## Matching a target formation energy among crystals of space group C2

We look for a formation energy of -2.42 eV/atom, within 0.06 eV/atom, among 10 crystals of space group C2. Each candidate is calculated in turn with LDA in CP2K 2026.2. Earlier calculations give the following values of mean nearest-neighbour distance for the candidates.

| candidate | mean nearest-neighbour distance (Å) |
|---|---|
| ScInGe2O7 | 1.79 |
| Sc3Al2InN6 | 2.10 |
| Ca3Mg3N4 | 2.16 |
| Sn2CO6 | 1.62 |
| Si3Ge3N8 | 1.75 |
| Ge2CO6 | 1.53 |
| Al2BBiO6 | 1.62 |
| Si2CO6 | 1.48 |
| MgZn3Se2S2 | 2.35 |
| Cd2SeS | 2.54 |

Earlier results for crystals of space group C2 show that those with a larger mean nearest-neighbour distance mostly have a higher formation energy. This guides the choice of the next candidate.

First calculated: Ca3Mg3N4, giving -0.90 eV/atom. The result is too high. We move to a crystal with a smaller mean nearest-neighbour distance, Si2CO6 (1.48 Å), which gives -2.39 eV/atom. This crystal is the one that was looked for, so the search stops here.